Target: density of HfN (rock salt) equal to 13.97 g/cm³, within 0.04 g/cm³. The pressure needed is found from MACE-MPA-0 calculations in MACE. Only the settings 0, 5, 10 and 20 GPa are available for calculation.

Run 1, at 0 GPa: 13.72 g/cm³.
Because pressure raises the density, and the value obtained so far is too low, the search was moved to 10 GPa. This run gave 14.17 g/cm³.
The linear estimate is about 5.6 GPa. Nearest setting: 5 GPa. Result: 13.96 g/cm³.
This is within the tolerance, and the search ends.